Screening crystals that contain zinc for a given formation energy

The aim is to find, among 10 crystals that contain zinc, one with a formation energy of -1.40 eV/atom, within 0.05 eV/atom. Candidates are calculated one after the other with rev-vdW-DF2 in VASP.

Each candidate has a volume per atom from earlier calculations. These are listed below.

| candidate | structure | volume per atom (Å³) |
|---|---|---|
| TiZnAs2S8 | C2 | 22.33 |
| ZnSnPbS3 | P3m1 | 22.94 |
| ZnPTe3 | R-3 | 28.24 |
| ZnGa2S4 | R-3m | 20.44 |
| ZnPbBiI | P-6m2 | 34.91 |
| CaZnSn2S4 | P4mm | 23.00 |
| Zn3GeO4 | Cm | 13.10 |
| TiZn2GeO6 | R3 | 10.05 |
| ZnGe2SnO5 | P3m1 | 14.95 |
| Zn3GeO4 | R3m | 12.57 |

The search is guided by earlier results for crystals that contain zinc, in which a larger volume per atom mostly came with a higher formation energy.

The calculation for Zn3GeO4 (Cm) comes first and yields -1.23 eV/atom.

Above target, so the next candidate is TiZn2GeO6, with a smaller volume per atom of 10.05 Å³. It gives -2.13 eV/atom.

By a linear estimate, the target corresponds to a volume per atom of about 12.52 Å³. Among the remaining crystals, Zn3GeO4 (R3m) at 12.57 Å³ is closest. It gives -1.40 eV/atom.

This crystal is the one sought, and the search stops after three runs.